**Worked exercise: searching crystals of three elements for a given minimum direct gap**

Problem: among 11 crystals of three elements, find one with a minimum direct gap within 0.200 eV of 3.441 eV. Method: HSE06@PBE, in GPAW, calculating one candidate after another. The atomic positions and cell shapes come from an earlier relaxation with LDA. We already know the mean atomic mass of all candidates:

```
candidate        mean atomic mass (u)
WMoO6 (Imma)                       47
Ga2SbAs (P-4m2)                    84
Pb2SeS (R3m)                      131
Mg3Zn5O8 (Amm2)                    33
ZrGeO4 (Cmmm)                      38
HfSi3O8 (R3m)                      33
KLaO2 (R-3m)                       53
GaIn2P3 (P3m1)                     65
ZrHfS4 (Pmmn)                      66
Si2SnO6 (C222)                     30
ZrSiO4 (I4_1md)                    31
```

Since earlier results for crystals of three elements show the minimum direct gap mostly falling as the mean atomic mass rises, we choose candidates with this in mind. Starting with GaIn2P3, we find a minimum direct gap of 1.457 eV. We are below the target, so we move to Mg3Zn5O8, with a lower mean atomic mass of 33 u. Its result is 3.344 eV. We have found the crystal we were looking for, which ends the search.